### Which of the crystals of three elements reaches a chosen shear modulus

We look among 9 crystals of three elements for one whose shear modulus equals 92.01 GPa to within 3.00 GPa. Each candidate in turn receives a MACE-MPA-0+D3(BJ) calculation in MACE. For each candidate, the volume per atom is already known from previous calculations. The table collects these values.

```
candidate          volume per atom (Å³)
BiAsTe2 (P3m1)                    29.74
Ti2CO6 (C2)                       13.35
Lu2SO2 (Ima2)                     16.07
Mg3CdO4 (Amm2)                    13.54
Mg4Zn3O7 (Imm2)                    9.61
Ba3SrO8 (Immm)                    16.50
Na4BrCl3 (I4/mmm)                 22.83
NaPO3 (R-3c)                       8.17
TaSbO5 (Amm2)                     14.07
```

The choice of the next candidate follows a trend seen in earlier results for crystals of three elements: a larger volume per atom mostly comes with a lower shear modulus.

The search starts with Lu2SO2. Its shear modulus is 55.75 GPa. Since the result falls short of the target, the next candidate has a smaller volume per atom. We take Mg4Zn3O7 (9.61 Å³) and find 93.94 GPa. The crystal therefore satisfies the condition, and the search stops here.